Which of the 14 crystals of space group Pmmm has a mean nearest-neighbour distance of 2.5492 Å, to within 0.0300 Å? Calculations with MACE-MPA-0 in MACE answer this, taking one candidate at a time. The mean atomic mass of each candidate is already known and is listed below.

\begin{tabular}{lr}
\hline
candidate & mean atomic mass (u) \\
\hline
Zr3GeO8 & 39.5 \\
Al2NiPt & 76.9 \\
ZrTaSi2 & 82.1 \\
ZrHfSn2O8 & 52.9 \\
Ni2RuMo & 78.6 \\
ZnGeB4 & 30.2 \\
ZrTiSiGe & 60.0 \\
ZrGeO4 & 38.0 \\
MnFe2Ni2Pt3 & 108.7 \\
Hf3Al5 & 83.8 \\
ZrHfTa2O8 & 63.3 \\
MnFeNiPd & 69.0 \\
TiTaAl2 & 70.7 \\
WMo & 139.9 \\
\hline
\end{tabular}

The choice is guided by earlier results for crystals of space group Pmmm, in which a higher mean atomic mass was mostly accompanied by a larger mean nearest-neighbour distance.

1. Calculation begins with Zr3GeO8, which gives 2.1442 Å.
2. Too low. Next: Al2NiPt, with a higher mean atomic mass (76.9 u). Result: 2.5464 Å.

The tolerance is met, and this crystal is the one looked for. The search took two runs.